To find out at which biaxial strain in the (001) plane the density of Al8Ni5Cu2Ir (Cmmm) equals 6.98 g/cm³ to within 0.02 g/cm³, a series of r2SCAN calculations was run in VASP. Only the settings -1, 0, +1 and +2 % were available for the runs.

The search begins at 0 %, where the result is 7.01 g/cm³. Physics gives a clear hint here: stretching a crystal usually lowers its density. With the value too high, the next setting to try was +2 %, and it produced 6.83 g/cm³.

The target lies between the results at 0 % and +2 %, so the next run was made at +1 %, between the two, and it gives 6.92 g/cm³. Neither 0 % nor +1 % meets the tolerance, although the target of 6.98 g/cm³ lies between their results and the two settings are neighbours. The closest result is 7.01 g/cm³, from 0 %. Drawing a straight line between both results gives about +0.3 % for the target.